I used HSE06@PBE in GPAW to find which of 11 films with (0001) faces reaches an ionisation energy of 7.832 eV. The tolerance was 0.200 eV, and each run covered one candidate. The crystal structures had been relaxed beforehand with PBEsol, a different method from the one used here.

I looked up the band gap for each candidate in earlier calculations. The table below lists them.

```
candidate       crystal structure                              film  band gap (eV)
C(0001)                  P6_3/mmc                  14.6 Å, H-capped           2.97
K3Sb(0001)               P6_3/mmc                            16.0 Å           1.00
CaMg2Bi2(0001)              P-3m1                            22.8 Å           1.24
SiO2(0001)                 P3_121                            10.9 Å           5.66
SiGe(0001)               P6_3/mmc                  19.3 Å, H-capped           1.39
Si(0001)                 P6_3/mmc                  15.8 Å, H-capped           1.23
Si3F(0001)                      –  10 Å, H-capped, F at the surface           1.31
In2O3(0001)                  R-3c                             7.3 Å           3.01
Bi2O3(0001)                  R-3c                             6.9 Å           3.24
AlGaO3(0001)                  R-3                            13.3 Å           5.57
CO2(0001)                  P3_221                             6.1 Å           7.28
```

Earlier results tell us something about films with (0001) faces. When the band gap is larger, the ionisation energy is mostly higher too. I relied on that.

The first candidate is C(0001). Its ionisation energy comes out as 3.683 eV. Too low, so I picked CO2(0001), whose band gap is larger at 7.28 eV. Its result is 10.608 eV. A straight line through the last two results puts the target at a band gap of about 5.55 eV. AlGaO3(0001) comes nearest among those left, at 5.57 eV. It gives 7.932 eV. That settles it, after three runs in total.